Which of 10 crystals of space group P4/nmm has a band gap of 1.6 eV, within 0.2 eV? To find out, the band gap is calculated with revPBE+D3(BJ) in CP2K for one candidate at a time.

The table below lists the mean nearest-neighbour distance of each candidate, as known from earlier calculations.

```
candidate  mean nearest-neighbour distance (Å)
SnPbO2                                   2.296
BiIO                                     2.696
BiClO                                    2.592
CsLiBr2                                  2.845
RbNaO                                    2.385
CsLiBrCl                                 2.714
RbKO                                     2.589
RbAgO                                    2.268
SnO                                      2.263
ZnSe                                     2.511
```

We know from earlier results that, within crystals of space group P4/nmm, a larger mean nearest-neighbour distance usually comes with a larger band gap, and we let this guide the choice.

The first candidate is RbAgO. Its band gap is 0.4 eV.

We are below the target, so a crystal with a larger mean nearest-neighbour distance comes next. For ZnSe, with 2.511 Å, the value is 1.3 eV.

From a straight line through the two latest results, the target should be near a mean nearest-neighbour distance of 2.592 Å. The nearest candidate left is BiClO, at 2.592 Å, with a result of 2.6 eV.

A linear estimate based on the last two points places the target at a mean nearest-neighbour distance of roughly 2.530 Å. We therefore calculate RbKO, whose mean nearest-neighbour distance of 2.589 Å is closest, and obtain 1.5 eV.

With this value inside the tolerance, the search is complete after four runs, and this crystal is the one sought.